### Screening crystals of space group C2/m for a given formation energy

Here 10 crystals of space group C2/m are screened for a formation energy of −1.770 eV/atom, within 0.070 eV/atom. The formation energy of each candidate is computed separately with HSE06 in the unnamed plane-wave code. Earlier calculations give the mean nearest-neighbour distance of every candidate. These values are collected in the table below.

```
candidate   mean nearest-neighbour distance (Å)
Sn5PbSe6                                   2.99
Sn5PbS6                                    2.86
PdPt3Si8                                   2.39
Ti3Pb2O8                                   1.99
Sc2InCu3O6                                 1.91
Al2GaCu3S6                                 2.22
Sn5PbTe6                                   3.17
Al2NiCu3O6                                 1.84
NbMoSi4                                    2.62
Cd5PbS6                                    2.68
```

For crystals of space group C2/m, earlier results link mean nearest-neighbour distance and formation energy. Those with a larger mean nearest-neighbour distance mostly have a higher formation energy. This relation guides the choice.

Beginning with PdPt3Si8, the calculated formation energy is −0.444 eV/atom.

The result is above the target. The next candidate, Al2NiCu3O6, has a smaller mean nearest-neighbour distance of 1.84 Å and gives −1.786 eV/atom.

With this result, the target of −1.770 eV/atom is met within the tolerance. The crystal sought has thus been found.